This workflow searches for the shear strain between [11-20] and [1-100] that brings the mean nearest-neighbour distance of BN (wurtzite) to 1.5532 Å (tolerance 0.0005 Å). Each run is a PBEsol calculation in VASP. Runs are possible at 0, +0.75, +1.5 and +2.25 % and at no other setting.

At +0.75 %, the initial run yields 1.5567 Å. The value is above the target. With only one point, the direction is not yet known, so the next run is at 0 %, giving 1.5600 Å. A straight line through the last two runs reaches the target at about +1.55 %. The nearest available setting is +1.5 %, which gives 1.5535 Å. That is within the tolerance of the target value, and no further runs are needed.